# Picking out one of the crystals of four elements by its elastic constant C11

The goal is an elastic constant C11 of 92.0 GPa, with a tolerance of 10.0 GPa, among 12 crystals of four elements. We work through them one by one with PET-OMat-S calculations in UPET.

We can start from what earlier calculations tell us, namely the mean nearest-neighbour distance of each candidate:

```
candidate            mean nearest-neighbour distance (Å)
Mn6AlNiC2 (P4/mmm)                                2.0563
Al3CuPd3Pt (P4mm)                                 2.6210
InCoAgPd (P3m1)                                   2.7118
K2InCoF6 (Fm-3m)                                  2.2809
Ti8Al2C3N3 (P3m1)                                 2.2024
GaIn2BBi4 (P3m1)                                  2.7189
VMoCl2F6 (Fm-3m)                                  2.2079
Zr2WMo3N6 (P3m1)                                  2.1986
Ni2IrRuSi8 (P4/mmm)                               2.3841
Ni3PtSiGe (P3m1)                                  2.4070
Li4In2CoAg (R3m)                                  2.6831
Li2HfMoO6 (R3)                                    1.9588
```

So for crystals of four elements, the earlier results suggest a rule: when the mean nearest-neighbour distance is larger, the elastic constant C11 is mostly lower. We use that to pick candidates. We start with K2InCoF6, and its elastic constant C11 comes out at 107.3 GPa. The value is above the target, so we move to Ni3PtSiGe, with its larger mean nearest-neighbour distance of 2.4070 Å. It gives 286.0 GPa. Against what the rule of thumb suggests, Ni3PtSiGe takes us further from the target, which shows the mean nearest-neighbour distance isn't the whole story. Since that's too high, we look for a larger mean nearest-neighbour distance. For GaIn2BBi4 the mean nearest-neighbour distance is 2.7189 Å, and the result is 48.9 GPa. If we draw a straight line through the last two points, the target sits at a mean nearest-neighbour distance near 2.6622 Å. The closest remaining candidate is Li4In2CoAg, at 2.6831 Å, which gives 87.1 GPa. That meets the target of 92.0 GPa within the tolerance, so this crystal is the answer. The search took four runs.